Identifying a crystal with a specified minimum direct gap among crystals of two elements

The aim is to find which of 11 crystals of two elements has a minimum direct gap of 2.46 eV, within 0.20 eV. The minimum direct gap is calculated for one candidate at a time with PBEsol in ABINIT. Earlier calculations provide the formation energy for all candidates, as listed below.

```
candidate,structure,formation energy (eV/atom)
CdTe,wurtzite,-0.3753
NaCl,rock salt,-1.8565
AlH3,Pnnm,-0.0141
TiO2,Fd-3m,-3.0367
Si5Sn3,P-43m,0.1375
SnO2,P3_221,-1.3061
Mg3As2,P-3m1,-0.6081
CaCl2,fluorite,-2.4496
GaAs,zinc blende,-0.3182
RbBr,rock salt,-1.8673
LiF,rock salt,-2.9555
```

For crystals of two elements, earlier results indicate that the minimum direct gap is mostly smaller when the formation energy is higher. This rule guided the next choice. For the first candidate, Mg3As2, the result is 0.91 eV. The result is too low, so a crystal with a lower formation energy is chosen next: SnO2, with -1.3061 eV/atom. It gives 1.84 eV. From the last two results, a linear estimate gives roughly -1.7714 eV/atom for the formation energy. The candidate left that comes nearest is NaCl (-1.8565 eV/atom). It gives 5.02 eV. Based on the results and the rule used to guide the search, the crystal sought should have a formation energy between -1.8565 eV/atom and -1.3061 eV/atom. None of the remaining candidates falls within these limits, so the search was stopped. The nearest value came from SnO2 (1.84 eV).